What biaxial strain in the (100) plane brings the volume per atom of HfSi2Ge4SnO16 (Cm) to 9.576 Å³? We accept anything within 0.020 Å³ and find it with PET-OMAD-S calculations in UPET. Keep in mind that runs are possible only at -3, -2, -1 and 0 %, and at no other setting.

Starting at -3 %, we get 9.335 Å³.
Here the physics tells us where to go: stretching a crystal usually gives it more volume. Our value is too low, so we step to -2 % and get 9.459 Å³.
If we draw a straight line through the last two points, it hits the target near -1.1 %. So we run at -1 %, the closest available setting, and get 9.585 Å³.
That is within the tolerance of the target, so the search ends here.